Which of 11 films that contain indium has a surface energy of 0.79 J/m², within 0.04 J/m²? The surface energy is calculated with MACE-MPA-0+D3(BJ) in MACE, one candidate at a time.

Earlier calculations give the mean nearest-neighbour distance of each candidate:

| candidate | crystal structure | film | mean nearest-neighbour distance (Å) |
|---|---|---|---|
| InCuO2(11-20) | R-3m | 6.7 Å | 1.92 |
| AlInO3(11-20) | R3c | 10.3 Å | 1.92 |
| Al2GaIn2As5(010) | Cm | 4.1 Å | 2.47 |
| In2SbAs(11-20) | R3m | 4.5 Å | 2.67 |
| Ga4InAs2P3(11-20) | R3m | 6.0 Å | 2.38 |
| In5AsP4(100) | I-4m2 | 8.5 Å | 2.54 |
| In5SbAs2P2(100) | Imm2 | 6.6 Å | 2.59 |
| In2Ag3BiO6(010) | C2/m | 5.1 Å | 2.10 |
| AlInCdO4(11-20) | R3m | 6.7 Å | 1.97 |
| Sc4InN5(100) | C2/m | 9.2 Å | 2.10 |
| AlInP2(11-20) | R3m | 4.0 Å | 2.36 |

The choice of the next candidate follows a trend from earlier results for films that contain indium: where the mean nearest-neighbour distance is larger, the surface energy is mostly lower. Run 1: In2Ag3BiO6(010), with a surface energy of 1.00 J/m². Too high. A crystal with a larger mean nearest-neighbour distance is chosen, AlInP2(11-20) (2.36 Å), and gives 0.79 J/m². The search ends with this crystal.